# The band gap of crystals of space group C2 and a search for a set value

Among 15 crystals of space group C2, we search for a band gap of 1.333 eV, with a tolerance of 0.200 eV. The band gap is calculated for one candidate after another, with PBEsol in GPAW. The structures used here come from an earlier relaxation with PBE.

The table below gives the known mean atomic mass of every candidate.

| candidate | mean atomic mass (u) |
|---|---|
| HfSi2O6 | 36.7 |
| CdHgS2 | 94.3 |
| NaYC2O6 | 23.2 |
| ZrSi2O6 | 27.0 |
| Al8Cu3Pt | 50.1 |
| NaGaP2S7 | 34.5 |
| HfAg4SnPb2Se8 | 110.9 |
| Al2Ga3In3P8 | 53.5 |
| PdPtF8 | 45.3 |
| LaB3O6 | 26.7 |
| In2HgAs2Br2 | 105.7 |
| CdHg2Te3 | 149.4 |
| Al8Ag2PtRu | 60.6 |
| TiNbSi2Ge2 | 57.0 |
| Sc2Al2GaInN6 | 34.4 |

Among crystals of space group C2, a higher mean atomic mass mostly goes with a smaller band gap. This is known from earlier results. It guided my choice.

1. We start with CdHg2Te3. The result is 0.659 eV.
2. The value is too low, so the next crystal needs a lower mean atomic mass. We try In2HgAs2Br2 (105.7 u) and get 1.207 eV.

That matches the target of 1.333 eV within the tolerance. The search ends with this crystal.